**Choice of biaxial strain in the (001) plane for a target strain normal to the plane in Cd3Te2Se (I-4m2)**

I ask at which biaxial strain in the (001) plane the strain normal to the plane of Cd3Te2Se (I-4m2) reaches -0.88 %, within 0.20 %, and answer it with bond-order calculations in LAMMPS 22 Jul 2025. The available settings are limited to -1.6, -0.8, +0.8 and +1.6 %. No other settings can be run.

The run at -0.8 % comes first and gives 0.93 %.

Because a crystal that is stretched in a plane usually gets thinner across it, a value that is too high tells me which side to search. I choose +0.8 % and obtain -0.93 %.

This result lies close enough to -0.88 %, and the search ends after two runs.

If I interpolate between the runs, exactly -0.88 % falls at roughly +0.757 %.